Which of 11 crystals that contain silicon has a minimum direct gap of 6.3 eV, within 0.2 eV? To find out, the minimum direct gap is calculated with r2SCAN+rVV10 in VASP for one candidate at a time. The geometries entering these calculations come from an earlier relaxation with LDA. The known values of the mean atomic mass for all candidates are collected in the table below.

```
candidate    structure  mean atomic mass (u)
ZrHf2SiO8         Amm2                  50.4
Si9Ge              R3m                  32.5
Si2GeN4             Pm                  26.4
Hf2SiSnO8        I-4m2                  52.6
Si5SnC6           P3m1                  27.6
SiO2          P4_12_12                  20.0
SiGe       zinc blende                  50.4
Si2N2O          Cmc2_1                  20.0
SiO2            rutile                  20.0
Si2GeO6           C222                  25.0
Si5Sn             C2/m                  43.2
```

Among crystals that contain silicon, a higher mean atomic mass mostly goes with a smaller minimum direct gap, as earlier results show. This tells us which candidates to try first.

For ZrHf2SiO8, the first candidate, the calculation yields 4.1 eV. This is too low, so the next candidate should have a lower mean atomic mass. We take Si9Ge, with a mean atomic mass of 32.5 u, and obtain 1.8 eV. For Si9Ge the value has moved the wrong way, although the mean atomic mass suggested otherwise. This is a reminder that the mean atomic mass is only a rough guide, and the search continues. Since the value is too low, we choose SiO2 (P4_12_12), which has a lower mean atomic mass of 20.0 u. The calculation yields 6.3 eV. This value lies within the tolerance of the target, so this crystal is the one we were looking for.